**Crystals of space group R-3m screened by minimum optical phonon frequency**

With LDA in the unnamed code, 14 crystals of space group R-3m are calculated one at a time until a minimum optical phonon frequency within 3.00 cm⁻¹ of 202.00 cm⁻¹ is found. Earlier calculations give the following values of mean nearest-neighbour distance for the candidates.

| candidate | mean nearest-neighbour distance (Å) |
|---|---|
| HfWC2 | 2.1964 |
| ZrWC2 | 2.2039 |
| LaCuO2 | 1.9256 |
| GaS | 2.3122 |
| Y2ScGaN4 | 2.2561 |
| CdCN2 | 1.5006 |
| Y2ScInN4 | 2.3179 |
| Tl4C3 | 2.2835 |
| Zr5Si2C3 | 2.3788 |
| GaCuO2 | 1.8551 |
| CdPbTe2 | 3.0317 |
| MgSc4Al2Cd | 2.9146 |
| MnNiS2 | 2.3450 |
| LaCo2Ge | 2.4469 |

Earlier work on crystals of space group R-3m shows that a larger mean nearest-neighbour distance is mostly found together with a lower minimum optical phonon frequency, and this is used to direct the search.

HfWC2 is calculated first, giving a minimum optical phonon frequency of 103.33 cm⁻¹.

Below target. Next: CdCN2, smaller mean nearest-neighbour distance (1.5006 Å). Result: 202.17 cm⁻¹.

That identifies the crystal in question, and the search stops here.